We screen 10 crystals of two elements for a band gap of 1.684 eV, within 0.090 eV, calculating one candidate after another with PBE+D3(BJ) in Quantum ESPRESSO. The crystal structures were relaxed beforehand with LDA. The candidates, with their known mean atomic mass:

| candidate | mean atomic mass (u) |
|---|---|
| LaGe2 (P6/mmm) | 95 |
| SnO2 (I4_1/amd) | 50 |
| GeS2 (I-42d) | 46 |
| BP (wurtzite) | 21 |
| SrGe2 (P6/mmm) | 78 |
| MgO (rock salt) | 20 |
| SnS2 (I-42d) | 61 |
| CdS (P6_3mc) | 72 |
| SrSe (rock salt) | 83 |
| ZnS (P6_3mc) | 49 |

Earlier results for crystals of two elements show that those with a higher mean atomic mass mostly have a smaller band gap, which guides the choice. The band gap of CdS, the first candidate, comes out as 1.200 eV. Too low, so we move to a lower mean atomic mass: SnS2, with 61 u, gives 1.646 eV. This is within tolerance of the target, 1.684 eV, so this crystal is the one sought. The search took two runs.